Using PBE in VASP, we went through 9 crystals of the Cu3Au type one candidate at a time, looking for one with a density of 2.178 g/cm³, within 0.200 g/cm³. Below, the candidates are listed together with their known mean atomic mass.

\begin{tabular}{lr}
\hline
candidate & mean atomic mass (u) \\
\hline
Cu3Pd & 74.26 \\
Al3Ag & 47.20 \\
Tb3Al & 125.94 \\
Mn3Ge & 59.36 \\
La3Ga & 121.61 \\
Ti3Ni & 50.57 \\
Mg3Sc & 29.47 \\
LuGa3 & 96.03 \\
Ca3La & 64.79 \\
\hline
\end{tabular}

We are guided by earlier results for crystals of the Cu3Au type, in which a higher mean atomic mass mostly came with a higher density.

First in line is LuGa3. Its density is 8.492 g/cm³. To bring the result down, we pick a crystal with a lower mean atomic mass, namely Mg3Sc (29.47 u), and obtain 2.127 g/cm³. This is close enough to 2.178 g/cm³ to satisfy the tolerance, and we take this crystal as the result.